Target in-plane stress of IrSn (NiAs type) and the corresponding biaxial strain in the (0001) plane

The question is at which biaxial strain in the (0001) plane the in-plane stress of IrSn (NiAs type) comes to -4.231 GPa, within 0.400 GPa. It was answered by calculations with PBEsol using the unnamed plane-wave code. Only the values -1.6, -0.8, +0.8 and +1.6 % can be sampled in the calculations.

The calculation at -0.8 %, the first of the series, gave -2.038 GPa.

Because more stretching needs more tensile stress, a value that is too high indicates on which side the next setting should lie. Accordingly, -1.6 % was tried, with a result of -4.187 GPa. The value agrees with the target of -4.231 GPa within the tolerance, and the search was therefore stopped after two runs.